This search uses PBEsol in VASP to find out at which biaxial strain in the (0001) plane the minimum direct gap of Al3Ga2BN6 (P31m) comes to 3.0 eV, within 0.1 eV. Runs can be done only at -2, -1, 0, +1 and +2 %, and at no other settings.

Run one is at 0 % and comes out at 3.4 eV. The value is too high so far. One run is not enough to tell which direction helps, so we try −2 % next, which gives 3.6 eV.

Wrong direction. The next run goes to the other side, to +2 %, and gives 3.0 eV. That is within tolerance of the target, so the search stops here after three runs.